Runs with r2SCAN in VASP 6.6.1 were used to locate the biaxial strain in the (110) plane at which the density of ZrTi2CN2 (I4/mmm) equals 6.24 g/cm³ to within 0.02 g/cm³. Runs are restricted to the following settings: -4.5, -3, -1.5 and 0 %.

At 0 %, the first calculation gives 5.82 g/cm³. So far the value is too low. The next setting follows from the fact that stretching a crystal usually lowers its density, which points to -1.5 %. Its result is 5.96 g/cm³. A linear estimate from the last two points puts the target near -4.5 %. The closest setting that can be run is -4.5 %, and it gives 6.25 g/cm³. That is within the tolerance, so the search stops here.